For Ni (fcc), the strain along [110] under uniaxial stress is changed until the mean nearest-neighbour distance comes to 2.4384 Å, within 0.0040 Å. Method: PBEsol. Program: the unnamed code. Runs are available only at -2.25, -1.5, -0.75 and 0 %.

The first run is at -2.25 %. It gives 2.3945 Å. The value is too low, and stretching a crystal usually moves its atoms apart. So -0.75 % comes next. It gives 2.4313 Å.

The last step moved toward the target but stopped short. A run further on, at 0 %, gives 2.4497 Å. The search ends without a match. -0.75 % and 0 % are neighbours, and 2.4384 Å falls between their results. Neither is close enough. Closest: -0.75 % at 2.4313 Å. Linear interpolation puts the target near -0.46 %.